Using PBE+D3(BJ) in the unnamed code, the density was calculated for one candidate at a time, to find which of 10 crystals that contain nitrogen reaches 2.588 g/cm³, within 0.200 g/cm³. The candidates are listed below together with their mean atomic mass, which was already available.

```
candidate     structure  mean atomic mass (u)
CaTe3N              R-3                    87
Y2Bi2NCl           P3m1                   108
AlB3SbN3           Pmm2                    28
B5SbN6            P-6m2                    22
Zr2TiSnN4Cl4       Fmm2                    46
AlB3P2N2           Pmm2                    19
InB3P2N2           Pmm2                    30
GaB3P2N2           Pmm2                    24
ZrTiTe2N            R3m                    82
AlB3PN3            Pmm2                    17
```

Earlier data on crystals that contain nitrogen point the way here. Those with a higher mean atomic mass mostly show a higher density.

Starting with Zr2TiSnN4Cl4, the calculated density is 3.987 g/cm³.

The result lies above the target. We therefore moved to a lower mean atomic mass and tried AlB3P2N2 (19 u), which gives 2.449 g/cm³.

So this is the crystal we were after, and no further candidates need checking.